Which share of C replaced by B gives Hf2Nb4C5 (C2) the density we want?

The task is to find the share of C replaced by B at which Hf2Nb4C5 (C2) has a density of 8.471 g/cm³, within 0.040 g/cm³. I use PET-OMat-S in UPET for the calculations. You can choose among 0, 40, 60, 80 and 100 %, since these are the settings at which runs can be done.

Starting at 0 %, I obtain 9.308 g/cm³. My first run already used a setting at one end of the range, and its value came out too high. That leaves only settings on one side, so I try 40 % next. It gives 8.993 g/cm³. The direction is right but the step was not large enough. I continue to 60 % and obtain 8.828 g/cm³. I moved in the right direction but fell short, so the next run is at 80 %, further on. It gives 8.666 g/cm³. I keep going the same way, to 100 %, since the last step was right but too short. It yields 8.493 g/cm³. Close enough: the search finishes here, after five runs in total.